The biaxial strain in the (0001) plane required for a chosen minimum direct gap in WMoTe4 (P-6m2)

At which biaxial strain in the (0001) plane does the minimum direct gap of WMoTe4 (P-6m2) come to 0.71 eV, to within 0.01 eV? We answer this question with rev-vdW-DF2 calculations in VASP. The admissible settings for a run are 0, +1.5, +3 and +4.5 %. No other values can be treated.

Starting at +1.5 %, we obtain 0.81 eV. Because the value is too high and its dependence on the setting is not yet known, a second run follows at +4.5 %. It gives 0.63 eV. A straight line through the last two runs reaches the target at about +3.2 %. The nearest available setting is +3 %, which gives 0.71 eV. This agrees with the target within the tolerance, and the search concludes.

All of the runs described so far are summarised below in the order of their execution.

| strain (%) | minimum direct gap (eV) |
|---|---|
| 1.5 | 0.81 |
| 4.5 | 0.63 |
| 3 | 0.71 |